Finding the pressure at which ZrHfCl8 (P2) reaches a target mean nearest-neighbour distance

Finding the pressure at which the mean nearest-neighbour distance of ZrHfCl8 (P2) is 2.349 Å, within 0.001 Å, took several vdW-DF-cx calculations in SIESTA, which I describe below. Runs are possible only at 0, 2, 4 and 8 GPa, so that is the set of settings to choose from.

To begin with I tried 0 GPa, which gave 2.379 Å. Since the value was too high and pressure usually brings the atoms closer together, the sensible next step was 4 GPa. It gave 2.363 Å. On a straight line through the previous two points the target falls at about 7.5 GPa. Taking the nearest setting, 8 GPa, gave 2.349 Å. Since this lies within the tolerance, the search was complete after three runs.